## Finding a crystal with a set Young's modulus among crystals that contain tin

Out of 12 crystals that contain tin, we wanted the one whose Young's modulus is 124 GPa, give or take 3 GPa. Each candidate was calculated in turn with PET-MAD-S 1.6, using UPET.

From earlier calculations, the mean nearest-neighbour distance of each candidate is already known:

```
candidate	structure	mean nearest-neighbour distance (Å)
CdCu2SnSe2S2	Amm2	2.390
SnPbSe2	P4/mmm	3.056
Zn2Cu2SiSn3P8	C2	2.328
KSnPBr2	P-6m2	2.778
SiGeSn2	C222	2.793
Mg2Ag4GeSnSe8	C2	2.524
GeSnTeS	P4/mmm	2.943
ZnSnSeS	P4/mmm	2.762
Si10GeSn5	P2	2.461
AuPdSn8	C222	2.820
Si21Ge2Sn	Cmm2	2.361
Sn3N4	P31c	2.033
```

For crystals that contain tin, earlier results suggest a trend: the mean nearest-neighbour distance and the Young's modulus tend to move in opposite directions, so those with a larger mean nearest-neighbour distance mostly have a lower Young's modulus. This guides which one to pick.

1. Starting with AuPdSn8, the calculated Young's modulus is 51 GPa.
2. Since the value falls short, the next candidate is Sn3N4, whose mean nearest-neighbour distance of 2.033 Å is smaller. The result is 124 GPa.

This crystal is the answer, since its result is within the tolerance of the target.